Using MACE-MPA-0 in MACE 0.3.16, we search for the biaxial strain in the (100) plane at which the strain normal to the plane of TiNbN2 (P4/mmm) lies within 0.2 % of -1.6 %. Only the settings -2, -1, +1 and +2 % are open to calculation, so the search proceeds over this list alone.

The first run, at -1 %, gives 1.0 %. At this stage the value is too high. It is known that a crystal that is stretched in a plane usually gets thinner across it, and so the setting +2 % should bring the value closer to the target. The run gives -1.9 %. Since the target falls between the values at -1 % and +2 %, we try +1 %, a setting in between, and obtain -1.0 %. The settings +1 % and +2 % are neighbours among those available, and the target of -1.6 % lies between their results, yet neither result falls within the tolerance. The closer of the two is +2 %, with -1.9 %. A straight line drawn between the two results would reach the target at about +1.7 %.